We search 11 crystals that contain bismuth for one with a maximum zone-centre phonon frequency without LO shift of 675.05 cm⁻¹, within 20.00 cm⁻¹. One candidate at a time is calculated with MACE-MPA-0 in MACE.

Earlier calculations give the bulk modulus of each candidate, as listed below.

```
candidate,structure,bulk modulus (GPa)
Cd2Bi2O7,Fd-3m,102.8
Cr3Co3Bi2,P-6m2,51.8
Mn3Cr3Bi2,P-6m2,60.2
BaCa2Bi2,Cmc2_1,28.1
Al3BiO6,R3,170.9
KNb2BiO6,Fm-3m,156.6
ScIn2BiO6,P-3m1,139.3
Na2VBiO6,R3,83.8
ScInBi2O6,R-3,91.1
MgGeBiN,P3m1,33.6
CrMoBiSb3,Pm,60.5
```

Among crystals that contain bismuth, a higher bulk modulus mostly goes with a higher maximum zone-centre phonon frequency without LO shift, as earlier results show. We use this to choose among the candidates.

Starting with ScInBi2O6, we obtain 596.92 cm⁻¹.

To raise the result, we choose a higher bulk modulus. The candidate ScIn2BiO6 (139.3 GPa) gives 577.31 cm⁻¹.

The result for ScIn2BiO6 moved away from the target, against the rule of thumb. So the bulk modulus does not decide everything. The search continues. To raise the result, we choose a higher bulk modulus. The candidate KNb2BiO6 (156.6 GPa) gives 691.47 cm⁻¹.

This result is within the tolerance, so this is the crystal being sought.